Using SevenNet-l3i5 in SevenNet, we calculate the elastic constant C11 of 10 crystals that contain niobium one by one until a value of 549 GPa, within 10 GPa, is found.

The following table lists the volume per atom of the candidates, taken from earlier calculations.

```
candidate                  volume per atom (Å³)
Zr3NbN4 (Pm-3m)                           11.95
TiNbCo8Mo2 (P3m1)                         12.31
NbCo3Cu3Os (P-4m2)                        12.42
ZrNbPb2O6 (P4/mmm)                        14.47
Ti3NbN4 (Pm-3m)                           10.01
NbAlWC (P-6m2)                            14.20
NbN (I4_1md)                              11.07
SrNbO3 (cubic perovskite)                 13.69
TaNbN2 (P4/mmm)                           10.90
LuNbGe2O8 (I-4m2)                         12.02
```

For crystals that contain niobium, earlier results indicate that the elastic constant C11 is mostly lower where the volume per atom is larger. This trend guides the search. Zr3NbN4 is calculated first and gives an elastic constant C11 of 483 GPa. To raise the result, we select NbN, with a smaller volume per atom of 11.07 Å³. Its value is 553 GPa. It is the crystal that was looked for, and the search ends here.